Which of 10 crystals that contain selenium has a density of 6.675 g/cm³, within 0.100 g/cm³? We calculate the density one candidate at a time with HSE06 in VASP.

The table below lists the mean atomic mass of each candidate, which is already known:

```
candidate           mean atomic mass (u)
ZnAlSeN (R3m)                       46.3
MgSe (zinc blende)                  51.6
NbCu3Se4 (I-42m)                    74.9
ZnIn2Se4 (P-42m)                    87.3
Pb2SeS (R-3m)                      131.4
Mg3ZnSe2S2 (Pm)                     45.0
AlTlSe2 (I4/mcm)                    97.3
Na3PSe4 (I-43m)                     52.0
CuBSe2 (I-42d)                      58.1
HgPbSeS (P3m1)                     129.7
```

The choice is guided by earlier results for crystals that contain selenium: where the mean atomic mass is higher, the density is mostly higher as well.

The first candidate is CuBSe2, and its density comes out as 5.687 g/cm³. The value is short of the target, so we pick ZnIn2Se4, whose mean atomic mass is higher at 87.3 u. The calculation gives 5.255 g/cm³. The result for ZnIn2Se4 moved away from the target, against the rule of thumb, so the mean atomic mass is not all that counts. The search continues. To raise the value, the next candidate has a higher mean atomic mass. This is HgPbSeS at 129.7 u, giving 6.642 g/cm³. The result is close enough to 6.675 g/cm³, and this crystal completes the search.